Using SevenNet with SevenNet-0, we search for the share of O replaced by S at which the volume per atom of Ba2ZrHfO6 (P4/mmm) equals 24.9 Å³, allowing 0.2 Å³. Runs can be performed at 0, 16.7, 50, 91.7 and 100 %, but not at any intermediate setting.

Our first run is at 50 % and gives 20.4 Å³. The value is below the target. A second run at 100 % is needed to find the direction, and gives 25.6 Å³.

Fitting a straight line to the last two runs gives about 93.3 %. Running at 91.7 %, the nearest setting, yields 25.0 Å³. This lies within the tolerance, which completes the search.

The runs are gathered in the table that follows, in the order they were performed.

| share replaced (%) | volume per atom (Å³) |
|---|---|
| 50 | 20.4 |
| 100 | 25.6 |
| 91.7 | 25.0 |